Using PBEsol in VASP 6.6.1, I search for the strain along [0001] under uniaxial stress that gives NaCoO2 (R-3m) a maximum zone-centre phonon frequency without LO shift of 584.61 cm⁻¹, with a tolerance of 0.60 cm⁻¹. In this workflow I am limited to the settings -4.5, -3, -1.5 and 0 %.

Starting at -1.5 %, I get 580.70 cm⁻¹. Since the result is too low and one point does not show the direction, I add a run at -3 %. It yields 584.51 cm⁻¹. With that, the target is met and no further runs are needed.